The aim here is to find the biaxial strain in the plane normal to [111] for which BeS (zinc blende) has a volume per atom of 14.01 Å³, within 0.03 Å³, using r2SCAN calculations in the unnamed plane-wave code. Runs are limited to -2.5, -2.08, -1.67, -1.25, -0.83, -0.42 and 0 %, and no intermediate settings are available.

At 0 %, the starting point, the result is 14.43 Å³.

Physically, stretching a crystal usually gives it more volume. As the value so far is too high, the next run was made with -0.42 %, which yields 14.33 Å³.

From the last two runs, a linear estimate puts the target at roughly -1.76 %. The run at -1.67 %, the nearest available setting, gives 14.03 Å³.

This lies within the tolerance, and the search is complete after three runs in total.